## Finding the biaxial strain in the (001) plane that gives Ba2TiSnO6 (P4/mmm) a chosen volume per atom

For Ba2TiSnO6 (P4/mmm), we search for the biaxial strain in the (001) plane that brings the volume per atom to 13.302 Å³, accepting any result within 0.010 Å³. All runs use rigid-ion Morse in LAMMPS. Runs are available at -1, -0.5, 0, +0.5 and +1 % and at no other settings.

We begin at -0.5 % and obtain 13.368 Å³. The value obtained so far is too high. Since stretching a crystal usually gives it more volume, the next run uses -1 %, which gives 13.296 Å³. With this result inside the tolerance, we stop after two runs.